Our target is a band gap of 2.06 eV for ScNbO4 (Cmmm), within 0.01 eV, and the setting to vary is the strain along [100] under uniaxial stress. Each run is a PBE calculation in the unnamed plane-wave code. Only certain settings are open to the calculations here, namely -0.75, 0, +0.75 and +1.5 %.

We begin at 0 %, which yields 2.13 eV. So far the value is too high, and with a single run there is no telling which direction helps. At -0.75 %, the second run gives 2.16 eV. A linear estimate from the last two runs points to roughly +1.75 %, so the next run is at +1.5 %, the nearest available, giving 2.06 eV. This falls within the tolerance of the target, and the search ends after three runs.